We look for the biaxial strain in the (0001) plane that brings the mean nearest-neighbour distance of SnPb4TeSe4 (R3m) to 3.0240 Å, to within 0.0010 Å, with LDA calculations run in SIESTA 5.4.2. The available settings are -2.25, -1.5, -0.75 and 0 %, and no others.

We start at 0 % and obtain 3.0378 Å. So far the result is too high, and stretching a crystal usually moves its atoms apart. The search therefore moves to −0.75 % and obtains 3.0318 Å. A linear estimate based on the last two runs gives about −1.73 %. The closest setting available is −1.5 %, with 3.0242 Å. The result is close enough to 3.0240 Å, and the search ends here.